At which biaxial strain in the (0001) plane does the mean nearest-neighbour distance of SnPbTeSe (R3m) reach 3.0345 Å, within 0.0020 Å? This section answers the question with PBEsol calculations in VASP 6.6.1. Calculations are available only at -3.6, -2.4, -1.2 and 0 %.

Beginning at 0 %, the calculation returns 3.0462 Å.

It is known that stretching a crystal usually moves its atoms apart. Given a result that is too high, the search continued with -1.2 %, which gave 3.0340 Å.

The value falls within the tolerance, which ends the search after two runs.

By interpolation between the runs, the setting for exactly 3.0345 Å is about -1.15 %.